## Screening films with (11-20) faces by ionisation energy

The question is which of 10 films with (11-20) faces has an ionisation energy of 5.2 eV, within 0.1 eV. The ionisation energy is calculated with HSE06@PBE in GPAW 26.7.0, one candidate at a time. The input structures had been relaxed with PBE.

Each candidate has a known band gap from previous calculations. The table shows these values.

```
candidate,crystal structure,film,band gap (eV)
Li2TaSbO6(11-20),R-3,7.8 Å,3.8
Al2InP3(11-20),P3m1,8.0 Å,2.1
MgCdSeS(11-20),P3m1,6.3 Å,3.1
Zn2CdSe3(11-20),P3m1,8.3 Å,2.5
Li3LaSeC(11-20),P3m1,6.1 Å,1.6
LiAlO2(11-20),R-3m,8.5 Å,5.2
Pb3Se2S(11-20),P-3m1,8.7 Å,1.8
Ca2Zn2SeS3(11-20),P3m1,8.3 Å,3.3
AlGa2AsP2(11-20),P3m1,5.9 Å,1.1
MgZnSeS(11-20),P3m1,12.1 Å,3.3
```

For films with (11-20) faces, earlier data link band gap and ionisation energy. A larger band gap mostly comes with a higher ionisation energy. The search follows this link. The first crystal tried is Ca2Zn2SeS3(11-20), with an ionisation energy of 5.9 eV. The value exceeds the target. The search moves to a smaller band gap. Zn2CdSe3(11-20) has 2.5 eV and gives 6.4 eV. Zn2CdSe3(11-20) did not follow the tendency. Its result is further from the target. The band gap is not the whole story, and the search goes on. To bring the result down, Li3LaSeC(11-20) was tried, having a smaller band gap of 1.6 eV. It gives 3.5 eV. From a straight line through the last two results, the band gap should be about 2.1 eV. Al2InP3(11-20), with 2.1 eV, is the nearest one left. It gives 6.0 eV. A straight line through the last two results puts the target at a band gap of about 1.9 eV. Of the crystals left, Pb3Se2S(11-20) comes nearest, with 1.8 eV. It gives 5.2 eV. This crystal meets the target. No further candidates were checked.